Which of 11 crystals of four elements has a minimum direct gap of 2.67 eV, within 0.10 eV? The minimum direct gap is calculated with WC in GPAW 26.7.0, one candidate at a time. The crystal structures were relaxed beforehand with r2SCAN. The known mean atomic masses of the candidates are listed below.

| candidate | structure | mean atomic mass (u) |
|---|---|---|
| Sr2TiSnO6 | I4/m | 44 |
| AlGaAg2S4 | I-4 | 55 |
| ZnCd6Te6Se | Cm | 113 |
| MgSc4ZnO8 | F-43m | 28 |
| Sr6BiSbN2 | Fm-3m | 88 |
| AlCuPt2F12 | P-1 | 44 |
| Zn4AlInO7 | P6_3/mmc | 40 |
| MgCu2SiSe4 | Pmn2_1 | 62 |
| ScAl2GaO6 | R3 | 26 |
| Ga2InAs2P | Imm2 | 73 |
| AlGaInSb3 | Cm | 96 |

For crystals of four elements, earlier results show that the minimum direct gap is mostly smaller where the mean atomic mass is higher. This helps in choosing which candidate to try. The search starts with AlCuPt2F12, which gives 0.74 eV. That is too low, so the next candidate has a lower mean atomic mass: ScAl2GaO6, with 26 u. It gives 4.61 eV. By a linear estimate from the last two results, the target lies near a mean atomic mass of 35 u. The closest candidate left is Zn4AlInO7 (40 u). It gives 1.23 eV. A linear estimate through the last two points gives a mean atomic mass of about 34 u. The nearest candidate still untried is MgSc4ZnO8, at 28 u, and it gives 3.51 eV. The search ends without a match. Based on the results so far and the rule that guided the search, the wanted crystal should have a mean atomic mass between 28 u and 40 u. None of the untried candidates falls in that range. The closest result was that of MgSc4ZnO8, at 3.51 eV.